At which share of Si replaced by Ga does the lattice parameter b of TiSi2 (Fddd) reach 8.258 Å within 0.003 Å? Determined by calculations with PET-OMat-S in UPET. Of all settings, only 0, 4.17, 6.25 and 25 % can be used for runs.

Starting at 0 %, the result is 8.242 Å.

Since the first run, at an extreme setting, fell short, the remaining candidates all lie on one side. 4.17 % gives 8.257 Å. The search is complete after two runs, as this result lies within tolerance.